Problem: find one of 11 crystals of two elements with a volume per atom of 13.00 Å³, allowing 1.00 Å³. Calculations use PBE in VASP, one candidate at a time.

The mean atomic mass is already known for each candidate:

| candidate | structure | mean atomic mass (u) |
|---|---|---|
| AlNi | P-1 | 43 |
| CsRb2 | cubic Laves | 101 |
| CsBi3 | I4/mmm | 190 |
| Mg5Se | P-3m1 | 33 |
| PtAs | Pmma | 135 |
| Na2Se | antifluorite | 42 |
| ScH2 | I4_122 | 16 |
| Ba2W3 | Pm-3m | 165 |
| LiH | P-3m1 | 4 |
| CdCu | zinc blende | 88 |
| Sc4Si | P-1 | 42 |

Among crystals of two elements, a higher mean atomic mass mostly goes with a larger volume per atom, according to earlier results. The search uses this rule. The first run concerns Na2Se and gives 26.86 Å³. The value exceeds the target, so the choice moves to a lower mean atomic mass. LiH (4 u) gives 8.12 Å³. A linear estimate based on the last two runs points to a mean atomic mass of about 14 u. ScH2, at 16 u, is the nearest remaining choice and gives 12.22 Å³. This crystal is the one sought, and the search ends.